The goal is the pressure at which Hf3TiO8 (P-4m2) has a change in volume per atom of -5.90 %, to within 0.30 %. Runs use PBE in Quantum ESPRESSO. Runs are only possible at the settings 4, 8, 12 and 16 GPa.

A first run at 16 GPa yields -7.49 %. 8 GPa is tried next and gives -4.22 %. It was the only direction left, because the first run used an extreme setting and its value was too low. A straight line through the two latest runs hits the target near 12.1 GPa, so the next run is at 12 GPa. It gives -5.95 %. This meets the target of -5.90 % within tolerance, and the search ends after three runs in total.